The ionisation energy of films that contain indium: a search for a target value

Our goal is an ionisation energy of 6.84 eV, within 0.03 eV, and the candidates are 8 films that contain indium. Each is calculated separately with rev-vdW-DF2 using VASP. The structures used here were not relaxed with the same method but had been relaxed beforehand with PBE.

Each candidate's band gap is available from earlier calculations, and the table that follows sets these values side by side.

```
candidate         crystal structure    film  band gap (eV)
InAs(11-20)                wurtzite   8.7 Å          0.892
LiInTe2(110)                  I-42d   9.2 Å          1.580
InN(10-10)                 wurtzite   6.2 Å          0.583
Sc2InN3(001)                   Immm  19.4 Å          0.463
In2SbAs(100)                 Pmn2_1   9.1 Å          0.649
AlIn2AsP2(11-20)               P3m1   6.2 Å          0.652
In2O3(0001)                    R-3c   7.4 Å          1.487
In2CS(11-20)                    R3m   7.7 Å          0.507
```

Since earlier results for films that contain indium show that a larger band gap mostly goes with a higher ionisation energy, the band gap of each candidate serves as a guide in choosing which one to try. The first candidate is AlIn2AsP2(11-20), and its ionisation energy comes out as 5.46 eV. Since the value lies below the target, we turn to a crystal with a larger band gap, namely In2O3(0001) with 1.487 eV, and obtain 6.83 eV. This crystal is therefore the one the search was looking for.